Candidates from a set of 9 crystals that contain antimony are calculated one at a time with PBEsol in the unnamed plane-wave code, until one shows a maximum zone-centre phonon frequency without LO shift of 303.2 cm⁻¹ within 10.0 cm⁻¹.

The following table gives the mean atomic mass of each candidate, available before the search.

\begin{tabular}{lr}
\hline
candidate & mean atomic mass (u) \\
\hline
AlIn2Sb3 (P3m1) & 104 \\
Ba2YSbO6 (Fm-3m) & 58 \\
Al2SbAs (Pmn2\_1) & 63 \\
Li4CuAuSb2 (R3m) & 66 \\
GaIn3Sb2P2 (Cmm2) & 90 \\
MnNi2Sb (Heusler) & 74 \\
Ta2AgSb3 (P-4m2) & 139 \\
Ga2SbAsN2 (P3m1) & 61 \\
Ca6BiSbN2 (Fm-3m) & 60 \\
\hline
\end{tabular}

We rely on earlier results for crystals that contain antimony, in which a higher mean atomic mass mostly accompanies a lower maximum zone-centre phonon frequency without LO shift, to select among the candidates.

A first calculation for Ba2YSbO6 gives 750.0 cm⁻¹. The value exceeds the target, and we choose Ta2AgSb3, whose mean atomic mass is higher at 139 u. It gives 207.6 cm⁻¹. Being below the target, this points to a crystal with a lower mean atomic mass, and AlIn2Sb3, at 104 u, yields 305.9 cm⁻¹. This crystal therefore matches the target of 303.2 cm⁻¹, and the search stops after three runs.